The question to be answered is at which thickness of a hydrogen-capped film with (110) faces the ionisation energy of SiGe (zinc blende) reaches 5.0 eV, within 0.1 eV. It is answered by calculations with PBE in GPAW 26.7.0. It is assumed that runs are possible at 4, 9.9, 15.9 and 21.8 Å and at no other settings.

The search is begun at 15.9 Å, where 4.5 eV is found. As the result lies too low and one run gives no direction, a second calculation is carried out at 4 Å. It yields 5.0 eV. The target of 5.0 eV is thus met within the tolerance, and the search is complete after two runs.